# Tuning the density of states near the Fermi level of La5Pb3 (P6_3/mcm) by biaxial strain in the (0001) plane

We look for the biaxial strain in the (0001) plane that brings the density of states near the Fermi level of La5Pb3 (P6_3/mcm) to 0.824 states/eV per atom, to within 0.007 states/eV per atom, calculating with r2SCAN in VASP 6.6.1. Calculations were possible only at -1.2, 0, +1.2 and +2.4 %.

We start at +1.2 %, which gives 0.923 states/eV per atom. This is too high, but a single point does not show the direction, so we make a second run at −1.2 %. The result is 0.826 states/eV per atom. Since the result now agrees with the target within the tolerance, no further runs are needed.